A search was made among 13 crystals that contain zirconium for a longitudinal speed of sound of 8.981 km/s, within 0.090 km/s, with each candidate calculated in turn using r2SCAN in the unnamed plane-wave code.

The mean atomic mass of each candidate was already known and is listed in the following table.

\begin{tabular}{lrr}
\hline
candidate & structure & mean atomic mass (u) \\
\hline
ZrSO & P2\_13 & 46.4 \\
ZrSe & NiAs type & 85.1 \\
ZrHf3O8 & P2/m & 62.9 \\
Zr2HfNbN4 & P-6m2 & 63.7 \\
ZrHfAsC & P4/mmm & 89.2 \\
BaZr2SnO6 & Pmm2 & 53.4 \\
ZrTiC2 & P4/mmm & 40.8 \\
BaSrZrTiO6 & F-43m & 46.0 \\
Zr2RuB & P6\_3/mmc & 73.6 \\
ZrNbMoC2 & R3m & 60.8 \\
ZrCdN2 & P3m1 & 57.9 \\
ZrMoN2 & P-6m2 & 53.8 \\
ZrTaSi2 & R-3m & 82.1 \\
\hline
\end{tabular}

Earlier results for crystals that contain zirconium showed that those with a higher mean atomic mass mostly had a lower longitudinal speed of sound, and this guided the choice of candidates.

1. The search began with ZrCdN2, which gave a longitudinal speed of sound of 6.067 km/s.
2. As the value fell short of the target, the next candidate was ZrTiC2, whose mean atomic mass was lower at 40.8 u. The result was 9.043 km/s.

The crystal was therefore the one sought, and the search concluded.